The question is at which share of Sc replaced by Lu the lattice parameter a of ScS (rock salt) reaches 5.30 Å, within 0.01 Å, and r2SCAN calculations in the unnamed plane-wave code are used to find it. Only 0, 25, 50, 75 and 100 % are available as settings for the runs.

A first calculation at 0 % comes out at 5.21 Å. The first run used the setting at the very end of the range, and its result was too low, so the search continued with the settings on the only side left, beginning with 50 %. It gave 5.30 Å. The result is within the tolerance, which ends the search after two runs.